# Finding a target band gap among crystals that contain aluminium

The task was to find a crystal with a band gap of 1.92 eV, within 0.10 eV, among 12 crystals that contain aluminium. Calculations used WC in ABINIT, one crystal after another. Before these calculations, the structures were relaxed with PBEsol. The mean atomic mass did not need calculating. It was known for all candidates, as follows.

| candidate | mean atomic mass (u) |
|---|---|
| Al3GaO6 (R3) | 24.67 |
| TiAl2Cu (P-6m2) | 41.34 |
| AlGa3As2P2 (Cm) | 55.99 |
| TiAl2Rh (P-6m2) | 51.19 |
| GaAlN2 (P3m1) | 31.18 |
| Al2PN (P3m1) | 24.74 |
| InAlSb2 (P-4m2) | 96.33 |
| CdAl2O4 (spinel) | 32.91 |
| YAl2GaN4 (P-42m) | 33.58 |
| AlGaAsP (Pmm2) | 50.65 |
| Al2GaInN4 (P-42m) | 36.82 |
| Ga3AlN4 (P3m1) | 36.52 |

For crystals that contain aluminium, earlier data linked mean atomic mass and band gap. A higher mean atomic mass mostly came with a smaller band gap. That guided which candidate we tried.

First came InAlSb2. Its band gap was 0.44 eV. This was too low. We picked AlGa3As2P2, with a lower mean atomic mass of 55.99 u. The result was 1.02 eV. The value fell short, so we moved to a lower mean atomic mass. TiAl2Cu, at 41.34 u, gave 0.00 eV. TiAl2Cu did not follow the rule. Its result moved away from the target. Mean atomic mass alone did not decide the outcome. We continued. With the result below the target, we turned to Al3GaO6, whose mean atomic mass of 24.67 u is lower, and found 4.82 eV. A straight line through the last two results put the target at a mean atomic mass of about 34.70 u. Of the crystals left, YAl2GaN4 came nearest, with 33.58 u. It gave 1.83 eV. YAl2GaN4 gave 1.83 eV. That met the target of 1.92 eV, after five runs.